## Screening crystals that contain silver for a given maximum zone-centre phonon frequency without LO shift

The question is which of 13 crystals that contain silver has a maximum zone-centre phonon frequency without LO shift within 9.0 cm⁻¹ of 314.4 cm⁻¹. PET-OMat-S calculations in UPET 0.3.1 are done for one candidate at a time. Each candidate is listed below with its known mean atomic mass.

| candidate | structure | mean atomic mass (u) |
|---|---|---|
| LiNi2Ag3H4 | Amm2 | 45.20 |
| GaCu2Ag | F-43m | 76.17 |
| AlCuAg | Pmmm | 66.13 |
| Lu2AgGe2 | P4/mbm | 120.61 |
| Co2Cu2Ag | R3m | 70.57 |
| Zr3Zn2Ag3 | Pmm2 | 91.01 |
| Ag3Au3Sb2 | P-6m2 | 144.75 |
| Co2NiAg | P4mm | 71.11 |
| CuAg3Pd2Sn2 | Amm2 | 104.68 |
| Al3Co2Ag | P2/m | 51.11 |
| In2AgSn | P4/mmm | 114.05 |
| InCoAgSb | Pmn2_1 | 100.85 |
| Cu4AgRh | Cm | 77.49 |

Earlier results for crystals that contain silver show that those with a higher mean atomic mass mostly have a lower maximum zone-centre phonon frequency without LO shift. This was used to guide the choice. Starting with GaCu2Ag, the calculated maximum zone-centre phonon frequency without LO shift is 177.8 cm⁻¹. The result is too low, so a crystal with a lower mean atomic mass is chosen next: AlCuAg, with 66.13 u. It gives 310.7 cm⁻¹. The result matches the target of 314.4 cm⁻¹, so this is the crystal sought. The search took two runs.